**Screening of crystals that contain silicon by minimum direct gap**

A crystal with a minimum direct gap of 1.33 eV, to within 0.07 eV, is to be found among 14 crystals that contain silicon. Each candidate is calculated in turn with GFN1-xTB in tblite 0.8.0. For all candidates, the mean atomic mass is known beforehand. The values are listed below.

| candidate | mean atomic mass (u) |
|---|---|
| SiGe (Pmna) | 50.4 |
| SiC3 (Imm2) | 16.0 |
| Si6Ge5Sn (Cm) | 54.2 |
| TiSi2N4 (Cc) | 22.9 |
| TiSi3C4 (Amm2) | 22.5 |
| SiGe7 (P-43m) | 67.1 |
| Si4SnC5 (Cm) | 29.1 |
| TiSi6C7 (R3m) | 21.5 |
| Si5CN8 (R-3m) | 18.9 |
| SiGe (Pmc2_1) | 50.4 |
| ZrSi4C5 (Imm2) | 26.4 |
| Si5SnC6 (P31m) | 27.6 |
| SiGe (Pm) | 50.4 |
| Si3Ge2PbC2 (Pm) | 57.6 |

For crystals that contain silicon, earlier results indicate that the minimum direct gap mostly falls as the mean atomic mass rises. Candidates were therefore chosen on this basis. The calculation for the first candidate, TiSi3C4, yields 1.05 eV. Since the value is too low, a candidate with a lower mean atomic mass is chosen. SiC3 (16.0 u) gives 1.37 eV. The target 1.33 eV is thereby met, so this crystal was taken as the one looked for.